## Finding a desired transverse speed of sound among crystals that contain molybdenum

The goal is a transverse speed of sound of 2.49 km/s, within 0.07 km/s. We test 10 crystals that contain molybdenum one by one, using PET-OMat-S in UPET.

Known values of volume per atom from earlier calculations:

| candidate | structure | volume per atom (Å³) |
|---|---|---|
| ZrMo2CN2 | I4/mmm | 10.998 |
| TiRu2Mo | P4/mmm | 14.722 |
| VMoSi2Ge2 | F222 | 14.223 |
| K2HfMoO6 | P4/mmm | 13.389 |
| Ta2WMoN4 | P-6m2 | 10.625 |
| ZrHf2MoC4 | C2/m | 11.998 |
| FeMo4S8 | F-43m | 18.021 |
| NiCu2Ru3Mo2 | C222 | 13.436 |
| ZrHfTiMoO8 | P2 | 13.486 |
| Ti5MoC6 | C2/m | 10.170 |

In earlier results for crystals that contain molybdenum, a lower transverse speed of sound mostly comes with a larger volume per atom. Candidates are chosen with this in mind.

1. The search begins with ZrMo2CN2, which gives 3.54 km/s.
2. Since the value is too high, we try NiCu2Ru3Mo2. Its volume per atom of 13.436 Å³ is larger. The result is 2.49 km/s.

This is the crystal sought. In total, two runs were made.